MgMn6Ga3As3 (P-6m2): setting the maximum atomic spin moment by share of Ga replaced by Al

Sought here is the share of Ga replaced by Al that gives MgMn6Ga3As3 (P-6m2) a maximum atomic spin moment of 1.88 μB within 0.01 μB. The values come from LDA in GPAW 26.7.0. Prior to these calculations, PBE was used to relax the structures. At settings other than 0, 33.3, 66.7 and 100 %, no runs can be done.

A first calculation at 0 % returns 1.95 μB. Starting from an extreme setting gave a value that was too high. That leaves settings on one side only, and 66.7 % comes next, with a result of 1.83 μB.

Following a straight line through the last two runs leads to about 39 %. At 33.3 %, nearest to that, the result is 1.88 μB. The target of 1.88 μB is met within the tolerance, and the search is complete after three runs.